Finding the biaxial strain in the (001) plane at which CoRhRu2 (Pmm2) reaches a target volume per atom

The task is to find the biaxial strain in the (001) plane at which CoRhRu2 (Pmm2) has a volume per atom of 13.32 Å³, to within 0.03 Å³. Calculations with PET-OMat-S, performed in UPET, provide the answer. Each run must use one of the following settings: 0, +1, +2 and +3 %.

We begin at 0 % and obtain 13.13 Å³. Because the current value is too low and stretching a crystal usually gives it more volume, the setting is moved accordingly. The run at +2 % gives 13.49 Å³. From the last two runs, a linear estimate gives about +1.1 %. The next run is made at +1 %, the setting closest to it, with the result 13.31 Å³. With this value the target of 13.32 Å³ is met within the tolerance, and the search is finished.